The search determines the share of S replaced by Se at which the lattice parameter a of S (Pm-3m) reaches 2.725 Å to within 0.010 Å, using LDA calculations in VASP. The computed data cover only the settings 0, 25, 75 and 100 %.

Initially, at 100 %, the value is 2.773 Å.

Since the result at the extreme setting was already too high, the search continues on the one remaining side with 75 %, which gives 2.719 Å. This is within the tolerance of the target, and the search ends.